Target: a minimum optical phonon frequency of 46.51 cm⁻¹ (tolerance 0.80 cm⁻¹) for Cs2LiYCl6 (Fm-3m), to be reached by adjusting the pressure. Method PBE, code unnamed. The choice of setting is restricted to 0, 1.5, 3 and 6 GPa.

The search begins at 0 GPa, which gives 40.50 cm⁻¹.

The value from the first run, taken at a range limit, is under the target. The search continues on the one open side with 1.5 GPa, which gives 46.02 cm⁻¹.

This matches the target within tolerance. Two runs in total.